Which of 14 crystals that contain silicon has a transverse speed of sound of 4.723 km/s, within 0.200 km/s? To find out, the transverse speed of sound is calculated with PBE in VASP 6.6.1, one candidate at a time. What earlier calculations tell us about the mean nearest-neighbour distance of the candidates is summarised in this table.

| candidate | structure | mean nearest-neighbour distance (Å) |
|---|---|---|
| GeSiO3 | cubic perovskite | 1.955 |
| Si7SnC8 | Pm | 1.904 |
| Na2CdSi | F-43m | 3.018 |
| Ti4Si3Ge | P2/m | 2.620 |
| Ir3Si | Cu3Au type | 2.709 |
| Si3GeC4 | P-43m | 1.912 |
| SnSiO4 | I4_1/amd | 1.724 |
| SiGeC6 | P-4m2 | 1.711 |
| Ni2RuSi6 | I4/mmm | 2.372 |
| Ti4Ni3PtSi4 | P-43m | 2.433 |
| HfWSiGe | Pmmm | 2.663 |
| Si2Ge3Sn | I-4m2 | 2.481 |
| FeSi | P2_13 | 2.277 |
| HfNiSi | half-Heusler | 2.504 |

Among crystals that contain silicon, the mean nearest-neighbour distance and the transverse speed of sound tend to move in opposite directions in earlier results, so a larger mean nearest-neighbour distance points to a lower transverse speed of sound. This helps decide where to look.

The calculation begins with SiGeC6 and returns 7.532 km/s.

Since the value is above the target, the search moves to a crystal with a larger mean nearest-neighbour distance, namely Ni2RuSi6 (2.372 Å), which gives 3.006 km/s.

Drawing a straight line through the two latest results suggests a mean nearest-neighbour distance of roughly 2.121 Å. The nearest remaining candidate is FeSi, at 2.277 Å, which yields 4.686 km/s.

That is within the tolerance, so this crystal is the one the search was looking for, found after three runs.